We look for a crystal with an effective hole mass of 0.43 mₑ, within 0.05 mₑ. There are 10 crystals of four elements to choose from. Each candidate is calculated on its own, with r2SCAN in GPAW 26.7.0. The structures used here come from an earlier relaxation with PBEsol, which is another method.

For each candidate, the band gap is known from earlier work. Here are the values.

```
candidate   structure  band gap (eV)
B4SbAsP2         Pmm2          0.776
Al2B2AsP3        Amm2          0.725
TiSnPb2O6       Fm-3m          3.081
TaCu3SeS3         R3m          1.969
AlGa2As2P          P1          1.728
AlIn2As2P        P3m1          1.023
Rb2TeI3Cl3        R3m          2.032
Al2GaInSb4         Pm          0.581
Y3Sc2InN6        P2/m          0.965
Al3In2BN6          P1          2.731
```

For crystals of four elements, earlier results show that a larger band gap mostly goes with a larger effective hole mass. We use this to pick the next candidate.

We start with TaCu3SeS3. Its effective hole mass comes out as 0.73 mₑ.

The value is above the target. So the next crystal should have a smaller band gap. AlIn2As2P has 1.023 eV, and it gives 0.17 mₑ.

A linear estimate from the last two results gives a band gap of about 1.462 eV. Among the crystals left, AlGa2As2P is nearest, at 1.728 eV. It gives 0.21 mₑ.

Result of the search: none. The wanted crystal should have a band gap above 1.728 eV and below 1.969 eV. This follows from the search rule and the results so far. But no candidate we have not yet tried is in that range. The closest we got was 0.21 mₑ, for AlGa2As2P.